**Search across crystals of space group C222 for a given density of states near the Fermi level**

Target: a density of states near the Fermi level of 0.395 states/eV per atom, within 0.010 states/eV per atom, among 15 crystals of space group C222. Candidates are calculated sequentially with PBE in FLEUR. All structures were first relaxed with PBEsol and then used unchanged in the calculations.

For all candidates, the mean atomic mass is available in advance:

| candidate | mean atomic mass (u) |
|---|---|
| In8AuPd | 122.20 |
| TiTa2Si6 | 64.25 |
| AgAuSn8 | 125.45 |
| In8CdNi | 108.97 |
| AgPdSn8 | 116.40 |
| In8CdAu | 122.79 |
| AuPdSn8 | 125.31 |
| Mg3Cu5 | 48.83 |
| TiMo2Si6 | 45.36 |
| Ta2NbGe6 | 98.95 |
| HfTa2Si6 | 78.77 |
| AuPdBi8 | 197.52 |
| AuPdSn4Sb4 | 126.53 |
| Ga4CdNiBi4 | 128.59 |
| Ta2WSi6 | 79.36 |

Earlier results for crystals of space group C222 show that those with a higher mean atomic mass mostly have a higher density of states near the Fermi level, and this guides the choice of the next candidate.

The first candidate is HfTa2Si6, with a calculated density of states near the Fermi level of 0.210 states/eV per atom.

The result lies below the target. We therefore move to a higher mean atomic mass and try Ga4CdNiBi4 (128.59 u), which gives 0.511 states/eV per atom.

Drawing a straight line through the two most recent results points to a mean atomic mass near 109.39 u. We therefore try In8CdNi (108.97 u) and obtain 0.434 states/eV per atom.

Linear estimate for the mean atomic mass at the target: about 99.03 u. Nearest remaining candidate: Ta2NbGe6, at 98.95 u, giving 0.399 states/eV per atom.

With this result inside the tolerance, the crystal sought has been found.